### Target volume per atom for SrCa3Hg2Sn2 (P-4m2) and the strain along [001] under uniaxial stress that yields it

The volume per atom of SrCa3Hg2Sn2 (P-4m2) depends on the strain along [001] under uniaxial stress. Which strain along [001] under uniaxial stress gives 30.410 Å³, within 0.050 Å³? PBE calculations in CP2K 2026.2 are used to find out. Runs are available only at -1.5, 0, +1.5 and +3 %.

At −1.5 %, the first run gives 29.773 Å³. So far the value is too low. The search moves to +1.5 % because stretching a crystal usually gives it more volume. Result: 30.383 Å³. That is close enough to 30.410 Å³. Search done after two runs.